The search concerns which of 11 crystals that contain nitrogen has a longitudinal speed of sound of 7.575 km/s to within 0.070 km/s. Candidates are evaluated one by one using SevenNet-0 in SevenNet. The table below lists the previously known mean atomic mass of each candidate.

| candidate | mean atomic mass (u) |
|---|---|
| ZrHf2TiN4 (R3m) | 69.0 |
| YAlInN3 (Cm) | 45.5 |
| TiTaVN3 (P-6) | 53.6 |
| Ti4WN5 (Immm) | 44.5 |
| La2C2BrN4Cl (Pm) | 47.3 |
| Mg2SiGeN4 (P2_1) | 25.7 |
| V3CdN (Pm-3m) | 55.8 |
| Y4AlN5 (I4/mmm) | 45.3 |
| ZrTiMoN3 (I4mm) | 46.2 |
| Hf3Mo3C2N4 (P-3m1) | 75.3 |
| ZrHfMo2N4 (Pmm2) | 64.7 |

For crystals that contain nitrogen, it is known from earlier results that the longitudinal speed of sound is mostly lower where the mean atomic mass is higher. This relation is applied when candidates are chosen.

1. The search begins with ZrHf2TiN4, for which a longitudinal speed of sound of 6.346 km/s is calculated.
2. Since this result is too low, a crystal with a lower mean atomic mass is selected next: TiTaVN3, with 53.6 u, which gives 6.535 km/s.
3. As the result is too low, Ti4WN5 is calculated next, its mean atomic mass of 44.5 u being lower. It yields 7.571 km/s.

This crystal is therefore the one sought, and the search was ended after three runs.